Calculations with r2SCAN in VASP were run one candidate at a time to find which of 14 films with (010) faces that contain tin had an ionisation energy of 5.09 eV, within 0.10 eV. All structures used here had first been relaxed with PBEsol. The band gap of each candidate was already known from earlier calculations and is listed below.

| candidate | crystal structure | film | band gap (eV) |
|---|---|---|---|
| MgSnO2(010) | P2_1/m | 3.5 Å | 2.163 |
| GeSnO4(010) | Cmmm | 9.8 Å | 1.359 |
| Sn2Sb2Te4Se(010) | Cm | 12.2 Å | 0.389 |
| Ge3Sn(010) | P2_1/m | 6.2 Å, H-capped | 1.988 |
| BaSnS2(010) | P2_1/c | 12.0 Å | 2.081 |
| GeSnTe2(010) | Cm | 4.3 Å | 0.633 |
| Ba2Sn(010) | Pnma | 11.1 Å | 0.376 |
| Sn2Sb2Te5(010) | Cm | 12.4 Å | 0.467 |
| Cd2SnO4(010) | Pbam | 14.9 Å | 0.971 |
| SnS(010) | Pnma | 8.0 Å | 1.328 |
| Si3GeSn2(010) | Imm2 | 8.3 Å, H-capped | 0.884 |
| Sn2TeS(010) | Cm | 4.3 Å | 1.375 |
| SnSiO4(010) | Pc | 10.7 Å | 3.307 |
| GeSnN2(010) | Ima2 | 11.5 Å | 0.800 |

Among films with (010) faces that contain tin, earlier results indicated that the ionisation energy was mostly higher where the band gap was larger. The search was guided by this.

1. We started with Sn2Sb2Te4Se(010), which gave 4.41 eV.
2. Since the value was too low, the next candidate had a larger band gap. This was GeSnN2(010), with a band gap of 0.800 eV, and it gave 4.59 eV.
3. A linear estimate from the last two results placed the target near a band gap of 1.942 eV. The closest remaining candidate was Ge3Sn(010) (1.988 eV), which gave 5.14 eV.

This was the crystal in question, found after three runs.